**Solving for pressure at a prescribed density of TaC (rock salt)**

Task: find the pressure at which TaC (rock salt) has a density of 14.43 g/cm³ (tolerance 0.02 g/cm³). Method: PBE, in CP2K 2026.2. Only the settings 0, 2.5, 5, 7.5 and 10 GPa are available for calculation.

First run, at 2.5 GPa: 14.55 g/cm³. Result so far: too high. Known relation: pressure raises the density. Next setting accordingly: 0 GPa. Value: 14.44 g/cm³. The result lies within the tolerance around the target 14.43 g/cm³. The search stops after two runs.